This search looks among 12 crystals of space group P-4m2 for one whose volume per atom equals 11.5 Å³, within 0.7 Å³. Candidates are calculated one after the other with PBE in VASP.

For all candidates, the mean atomic mass is available before the search begins. The values are as follows.

```
candidate    mean atomic mass (u)
Tb2Zr2Co3P8                 61.66
TiTaC2                      63.21
B2SbP                       43.59
Al2SbP                      51.67
ZrHfSi2O8                   37.82
Ge6SnPb5                   132.54
Ga2SbP                      73.05
VSi5C6                      21.95
Mn3CuN                      48.47
Na4Tl3Cd                   102.19
Zr2HfSiO8                   43.08
ScInN2                      46.95
```

Previous results for crystals of space group P-4m2 point to a common trend, in which candidates with a higher mean atomic mass mostly have a larger volume per atom. This trend is used to pick the next candidate.

1. The search begins with B2SbP, which gives 14.8 Å³.
2. To bring the value down, the next candidate should have a lower mean atomic mass. The choice is ZrHfSi2O8, at 37.82 u, which gives 10.5 Å³.
3. To bring the value up, the next candidate should have a higher mean atomic mass. The choice is Zr2HfSiO8, at 43.08 u, which gives 11.0 Å³.

At 11.0 Å³, the value for Zr2HfSiO8 is within the tolerance. The search is complete after three runs.